The question is simple to state: what share of S replaced by Se gives Cu2HgSiS4 (I-42m) a mean nearest-neighbour distance of 2.2769 Å, to within 0.0060 Å? Calculations with PBEsol in the unnamed code provide the answer. The settings at which I am able to carry out runs are 0, 25, 50, 75 and 100 %.

My first run is at 75 %. The result is 2.2943 Å. That is too high, and a single run does not tell me which way to go, so I make a second run at 50 %. It gives 2.2781 Å. The result is close enough to the target, so I end the search after two runs.